Target: a surface energy of 1.208 J/m², within 0.030 J/m², among 10 films with (100) faces that contain oxygen. Candidates are calculated sequentially with PET-OMat-S+D3(BJ) in UPET.

The mean nearest-neighbour distance of each candidate is known from earlier calculations and is listed below.

| candidate | crystal structure | film | mean nearest-neighbour distance (Å) |
|---|---|---|---|
| ZrO2(100) | P4_2/nmc | 10.7 Å | 2.041 |
| GaPO4(100) | I-4 | 10.0 Å | 1.594 |
| AlGaO3(100) | C2/m | 11.8 Å | 1.814 |
| ZrGeO4(100) | C2/m | 11.2 Å | 1.870 |
| SiGeO4(100) | P2_1 | 4.3 Å | 1.658 |
| GeSnO4(100) | Cmmm | 9.7 Å | 1.922 |
| LaZnSbO(100) | P4/nmm | 8.4 Å | 2.464 |
| PbO2(100) | Pbcn | 5.1 Å | 2.081 |
| LaAlO3(100) | I4/mcm | 8.1 Å | 1.968 |
| BiVO4(100) | I4_1/amd | 11.0 Å | 1.837 |

Among films with (100) faces that contain oxygen, a larger mean nearest-neighbour distance has mostly gone with a higher surface energy in earlier results. The search uses this to decide which candidate to try.

The search starts with GaPO4(100). Its surface energy comes out at 0.966 J/m². The result lies below the target. We therefore move to a larger mean nearest-neighbour distance and try AlGaO3(100) (1.814 Å), which gives 0.717 J/m². This goes against expectation: AlGaO3(100) brings the value further from the target, so factors other than the mean nearest-neighbour distance play a part. The search proceeds. As the value falls short of the target, a crystal with a larger mean nearest-neighbour distance is chosen next. This is PbO2(100), at 2.081 Å, and the result is 1.207 J/m². The value is close enough to 1.208 J/m², so this is the crystal required.